## Screening crystals that contain zirconium by transverse speed of sound

Target: a transverse speed of sound of 3.00 km/s, tolerance 0.10 km/s, among 12 crystals that contain zirconium. The calculations use PET-OMat-S in UPET 0.3.1 and treat one candidate at a time. Earlier calculations give the volume per atom of each candidate:

| candidate | structure | volume per atom (Å³) |
|---|---|---|
| ZrPdTe2S2 | P2/m | 24.233 |
| ZrCu | CsCl type | 17.399 |
| ZrCr2N3 | P-3m1 | 9.938 |
| ZrHfN2 | R3m | 15.066 |
| Zr2MnMoB8 | Pmmm | 9.267 |
| Zr2WN3 | P-3m1 | 11.422 |
| Zr3Hf2NbN6 | P3m1 | 11.770 |
| ZrTiC2 | P4/nmm | 11.749 |
| Zr3TiRe8 | P3m1 | 17.309 |
| ZrTiCo4Si4 | C2/m | 13.212 |
| ZrAlC2 | P4/mmm | 11.736 |
| ZrHf2WC4 | C2/m | 11.991 |

In crystals that contain zirconium, a larger volume per atom usually comes with a lower transverse speed of sound, according to earlier results. The search relies on this. The first candidate is ZrCr2N3, with a transverse speed of sound of 4.41 km/s. The value is too high. Next comes ZrHfN2, with a larger volume per atom of 15.066 Å³, and it gives 3.01 km/s. The value falls within the tolerance, which makes this the crystal the search looks for.